Adjustment of biaxial strain in the (111) plane to reach a target mean nearest-neighbour distance in TaMo (CsCl type)

The aim is to determine at which biaxial strain in the (111) plane the mean nearest-neighbour distance of TaMo (CsCl type) reaches 2.776 Å, within 0.002 Å. This is addressed with calculations at the revPBE level in ABINIT. Calculations are available only at 0, +0.5, +1 and +1.5 %.

The search begins at 0 %, where the result is 2.807 Å. A value that is too high at the very edge of the range leaves only one direction open. Accordingly, +1 % is tried next, with a result of 2.777 Å. With this result inside the tolerance, the search is complete after two runs.